## Matching a required density within crystals of space group P-6m2

Among 13 crystals of space group P-6m2, one with a density of 9.08 g/cm³ (tolerance 0.20 g/cm³) is sought. The density is calculated candidate by candidate using PET-OMat-S in UPET 0.3.1. Known values of mean atomic mass for the candidates are as follows.

```
candidate	mean atomic mass (u)
TiTaCo6	72.8
LaZnCo4	73.3
TiCo6Mo	62.2
Ni7Si4	47.6
MgVAsP	45.3
NiRu2Mo	89.2
HfTiAl3C4	39.5
Ta2VRu2N5	68.5
MgMn6AlGa2As3	57.3
ZrCo6Si2Pb4	102.3
Cu2AgSb	89.2
Ti4TaN5	44.2
Ru2WN3	71.3
```

For crystals of space group P-6m2, previous results suggest that the density is mostly higher when the mean atomic mass is higher, and the candidates are chosen with this in mind.

The first candidate is ZrCo6Si2Pb4, with a density of 10.70 g/cm³.

This is too high, so a crystal with a lower mean atomic mass is tried next: NiRu2Mo, whose mean atomic mass is 89.2 u. It gives 10.85 g/cm³.

NiRu2Mo goes against the expected trend, moving the result away from the target. Other factors besides the mean atomic mass must matter. As the result is too high, the search moves to a lower mean atomic mass, choosing TiTaCo6 (72.8 u). This gives 10.28 g/cm³.

As the result is too high, the search moves to a lower mean atomic mass, choosing TiCo6Mo (62.2 u). This gives 9.01 g/cm³.

With this result the crystal sought has been found, and the search ends.